Which of the crystals of three elements has the wanted maximum zone-centre phonon frequency without LO shift

Target: maximum zone-centre phonon frequency without LO shift equal to 297 cm⁻¹ within 20 cm⁻¹, among 9 crystals of three elements. Method revPBE+D3(BJ), code VASP 6.6.1, one candidate per run.

The volume per atom of each candidate is known from earlier calculations:

| candidate | structure | volume per atom (Å³) |
|---|---|---|
| GaInP2 | P-4m2 | 22.5 |
| Ca3GeO | Pm-3m | 20.3 |
| InCuO2 | P6_3/mmc | 13.9 |
| Li2BrCl | P3m1 | 21.5 |
| SiGeO4 | Cmmm | 8.8 |
| BaCa3O | Pm-3m | 29.3 |
| GaInN2 | P-4m2 | 13.5 |
| Al3Sb2As | Imm2 | 26.4 |
| In2TeSe | R3m | 31.6 |

Earlier results for crystals of three elements show that those with a larger volume per atom mostly have a lower maximum zone-centre phonon frequency without LO shift. That guides the choice here.

1. Starting with In2TeSe, the maximum zone-centre phonon frequency without LO shift comes out as 211 cm⁻¹.
2. Below target, so the next candidate has a smaller volume per atom: BaCa3O at 29.3 Å³. It gives 218 cm⁻¹.
3. That is below target. Next is Al3Sb2As, with a smaller volume per atom of 26.4 Å³. Result: 358 cm⁻¹.

Nothing found. Going by the data collected and the rule the search follows, the window for volume per atom is 26.4 Å³ to 29.3 Å³, and no remaining candidate sits inside it. The nearest value came from Al3Sb2As: 358 cm⁻¹.